### How I found the biaxial strain in the (001) plane for a chosen strain normal to the plane in Si7Ge3 (Imm2)

To find the biaxial strain in the (001) plane that brings the strain normal to the plane of Si7Ge3 (Imm2) to -0.62 % (within 0.10 %), I ran a series of PET-MAD-S 1.6 calculations in UPET 0.3.1. The only settings I can do runs at are -1.6, -0.8, +0.8 and +1.6 %.

My first run was at -1.6 %, which gives 1.37 %. At this point the value is too high. Since a crystal that is stretched in a plane usually gets thinner across it, I moved to +0.8 %, which gave -0.69 %. That falls inside the tolerance, and the search took two runs in total.